We want the strain along [0001] under uniaxial stress at which TaNb3N4 (P-6m2) has a uniaxial stress of -8.660 GPa, to within 1.000 GPa. The runs use PBEsol in VASP. The available settings are -1.5, -0.75, +0.75 and +1.5 %. There are no runs at any other setting.

At +1.5 %, the result is 11.084 GPa.

Current value: too high. The physics says that more stretching needs more tensile stress, so the next setting is -0.75 %, and it yields -5.867 GPa.

Same direction, one step further: -1.5 %, with -11.958 GPa.

Between -1.5 % and -0.75 % there is no further setting, and the target of -8.660 GPa lies between their results. Neither is close enough. The nearest is -0.75 % with -5.867 GPa, and a straight line through the two results crosses -8.660 GPa at about -1.09 %.